For Ba2SrHfTi2O9 (Cmmm), which biaxial strain in the (001) plane gives an in-plane stress of 4.8 GPa within 0.6 GPa? Calculations with PBE in VASP 6.6.1 decide. Restriction: the setting is limited to -2, -1, +1 and +2 %.

First result, at +1 %, is 3.1 GPa. The value so far is too low. Since more stretching needs more tensile stress, the next setting is +2 %, on the side this indicates. It gives 5.9 GPa. Search ended without a match. Adjacent settings +1 % and +2 % bracket 4.8 GPa, yet neither is within the tolerance. The nearer result is that of +2 %, 5.9 GPa. By linear interpolation, the target would be reached at about +1.6 %.